This search looks for the biaxial strain in the (001) plane that gives Ag2Au3Sn (C2/m) a volume per atom of 18.129 Å³ ± 0.050 Å³. The runs are made with PBEsol in VASP. Runs are possible only at -2.4, -1.2, 0, +1.2 and +2.4 %.

The first run is at 0 % and gives 17.887 Å³. So far the value is too low. It is known that stretching a crystal usually gives it more volume. This points to +2.4 % as the next setting. The result is 18.343 Å³. The linear estimate from the last two runs is about +1.3 %. The next run uses the nearest available setting, +1.2 %, and gives 18.128 Å³. This is within the tolerance of the target. The search ends with three runs in total.